Searching among crystals of space group Cm for a chosen formation energy

Among 10 crystals of space group Cm, I looked for one with a formation energy of −0.457 eV/atom within 0.030 eV/atom, calculating the formation energy with PBEsol in VASP 6.6.1 for one candidate at a time. Earlier calculations provide the volume per atom for each of the candidates. These values are collected in the table below.

| candidate | volume per atom (Å³) |
|---|---|
| Ga5InSb6 | 29.532 |
| Ta2FeBiO8 | 12.688 |
| Nb3WC2 | 13.378 |
| AlGa5N6 | 11.212 |
| AlInB4P3N3 | 11.064 |
| Zn3HgSe4 | 23.948 |
| Cd3Hg3Te3SeS2 | 30.260 |
| Ge3PbSe4 | 23.729 |
| FeAuTe2 | 26.912 |
| MoAsP | 15.460 |

I chose candidates using a trend seen in earlier results for crystals of space group Cm: those with a larger volume per atom mostly also have a higher formation energy. The search opened with AlGa5N6, which yielded −0.766 eV/atom. The result lies below the target, which calls for a larger volume per atom. I took MoAsP, at 15.460 Å³, and its calculation gave −0.436 eV/atom. This agrees with −0.457 eV/atom within the tolerance, so no further candidates needed to be examined.